# Determination of the strain along the line at right angles to a shortest lattice vector under uniaxial stress at which MoS2 (single layer) attains a prescribed band gap

It is asked at which strain along the line at right angles to a shortest lattice vector under uniaxial stress the band gap of MoS2 (single layer) reaches 1.56 eV, within 0.01 eV. The question is answered by calculations with PBE in GPAW 26.7.0. The settings open to calculation are restricted to -1.6, -0.8, 0, +0.8 and +1.6 %.

The search is begun at −1.6 %, where 1.74 eV is obtained. The first run was made at the outermost setting available, and the value it gave lies above the target. Only settings on one side therefore remain, and the next run is made at −0.8 %, which gives 1.70 eV.

A straight line through the last two runs reaches the target at about +2.00 %. The nearest available setting is +1.6 %, which gives 1.52 eV. A straight line drawn through the last two points meets the target at about +1.07 %. The next run is carried out at the nearest available setting, +0.8 %, with the result 1.58 eV. Between +0.8 % and +1.6 %, which are adjacent among the available settings, the result passes through the target of 1.56 eV. Neither setting, however, gives a value within the tolerance. The nearest value, 1.58 eV, is found at +0.8 %, and a straight line between the two results meets the target at about +1.07 %.

The runs described above are listed in the table below in the order in which they were carried out.

```
strain (%)  band gap (eV)
−1.6                 1.74
−0.8                 1.70
1.6                  1.52
0.8                  1.58
```